### Screening crystals of two elements for a target band gap

Worked exercise: from a list of 12 crystals of two elements, identify one with a band gap of 5.647 eV, give or take 0.200 eV. The calculations use G0W0@r2SCAN in VASP and are done one by one. The crystal structures had been relaxed beforehand with HSE06.

Each candidate's mean atomic mass is available in advance, and the values are set out below.

| candidate | structure | mean atomic mass (u) |
|---|---|---|
| SiGe | P-6m2 | 50 |
| SnS | Pnma | 75 |
| ZnS | P3m1 | 49 |
| SiSn | P6_3mc | 73 |
| MgAs4 | P2_1/c | 65 |
| SiGe | P-3m1 | 50 |
| Cu3P | ReO3 type | 55 |
| MgP4 | P2_1/c | 30 |
| Zn3P2 | P4_2/nmc | 52 |
| GaP | zinc blende | 50 |
| In2O3 | R-3c | 56 |
| GeO2 | I-42d | 35 |

For crystals of two elements, earlier results indicate that the band gap is mostly smaller where the mean atomic mass is higher. We let this steer the search. Starting with In2O3, the calculation gives 2.504 eV. Too low, so a lower mean atomic mass is wanted. We take GeO2 (35 u), which yields 7.059 eV. The result is above the target. The next candidate should have a higher mean atomic mass, and ZnS, at 49 u, gives 3.434 eV. After three runs, the position is as follows. The search rule and the values already obtained place the wanted mean atomic mass between 35 u and 49 u, yet no remaining candidate lies within those limits. The nearest we came was GeO2, with 7.059 eV.